**Searching crystals that contain gallium for a given elastic constant C12**

I ask which of 9 crystals that contain gallium has an elastic constant C12 of 53.39 GPa, within 5.00 GPa, and calculate the elastic constant C12 for one candidate at a time with SevenNet-0 in SevenNet.

From earlier calculations, the candidates have the volumes per atom shown here.

<table>
<tr><th>candidate</th><th>structure</th><th>volume per atom (Å³)</th></tr>
<tr><td>AlGa2InS6</td><td>R3</td><td>19.386</td></tr>
<tr><td>AlGa3O6</td><td>R3</td><td>9.732</td></tr>
<tr><td>Mn6AlGaC2</td><td>P4/mmm</td><td>11.093</td></tr>
<tr><td>GaIn3P4</td><td>P-43m</td><td>24.956</td></tr>
<tr><td>Sc3GaInN5</td><td>R3m</td><td>11.365</td></tr>
<tr><td>Al4GaBN6</td><td>P3m1</td><td>10.045</td></tr>
<tr><td>Ga5SbAs4</td><td>R3m</td><td>24.901</td></tr>
<tr><td>Sr2GaAuO4</td><td>P4/mmm</td><td>15.088</td></tr>
<tr><td>AlGa2N3</td><td>P6_3mc</td><td>11.348</td></tr>
</table>

I choose candidates with the help of earlier results for crystals that contain gallium: in these, the volume per atom and the elastic constant C12 mostly move in opposite directions, so a larger volume per atom points to a lower elastic constant C12.

I start with Sc3GaInN5 and obtain 149.62 GPa. Since the result lies above the target, I choose a candidate with a larger volume per atom. It is Sr2GaAuO4 (15.088 Å³), and the result is 143.60 GPa. That is too high, so I turn to a crystal with a larger volume per atom: Ga5SbAs4, whose volume per atom is 24.901 Å³. It gives 37.12 GPa. To bring the value up I take AlGa2InS6, whose volume per atom of 19.386 Å³ is smaller. It yields 77.37 GPa. After four runs, I have not found a suitable crystal. The results and the search rule place the volume per atom of the wanted crystal between 19.386 Å³ and 24.901 Å³, and no candidate left untried lies in that interval. The nearest value I obtained was 37.12 GPa, for Ga5SbAs4.